We want the pressure at which MoSnSeS3 (P3m1) has a density of 5.35 g/cm³, with a tolerance of 0.03 g/cm³. Each run is an optB88-vdW calculation in VASP. Only the following settings can be used in a run: 0, 1.5, 3 and 6 GPa.

Starting at 0 GPa, the calculation gives 4.97 g/cm³.

At this point the result is too low. It is known that pressure raises the density. Applying this, the next setting is 1.5 GPa, and the run gives 5.17 g/cm³.

The linear estimate from the last two runs is about 2.8 GPa. At 3 GPa, the nearest available setting, the result is 5.33 g/cm³.

The value is close enough to the target of 5.35 g/cm³, so no further run is needed.